Here the question is which crystal among 12 films that contain silver reaches a band gap of 1.097 eV, within 0.040 eV. We calculate the band gap candidate by candidate with r2SCAN+D3(BJ) in the unnamed code.

For every candidate the mean nearest-neighbour distance is known from earlier calculations, and the table below summarises these values.

```
candidate        crystal structure    film  mean nearest-neighbour distance (Å)
Ti4Al5Ag(110)               P4/mmm   8.0 Å                                 2.75
Ag2SnSeS2(100)              Cmc2_1  18.3 Å                                 2.44
Ag2SeO4(001)                  Fddd  12.5 Å                                 1.86
LiAg(110)                CsCl type   4.4 Å                                 2.76
ThAg2(10-11)                P6/mmm  10.3 Å                                 2.91
Ag2HgGeSe4(100)              I-42m   8.8 Å                                 2.45
Zr4AgAu(110)                P4/mmm   6.9 Å                                 2.91
BaAgBi(11-20)             P6_3/mmc   9.8 Å                                 3.01
SrAgBiSe3(010)              P2_1/m   6.3 Å                                 2.72
Ag2GeTeS2(010)                Imm2  11.9 Å                                 2.36
Ag2CO3(001)                 P2_1/m   4.9 Å                                 1.55
AgSe(110)              zinc blende   6.3 Å                                 2.52
```

The choice of candidates is guided by earlier results for films that contain silver, in which a larger mean nearest-neighbour distance mostly comes with a smaller band gap. We start with ThAg2(10-11), whose band gap comes out as 0.000 eV. Too low. A crystal with a smaller mean nearest-neighbour distance should bring us closer, so we try Ag2SeO4(001) with 1.86 Å, which gives 1.108 eV. That makes this crystal the one sought, and no further candidates need to be checked.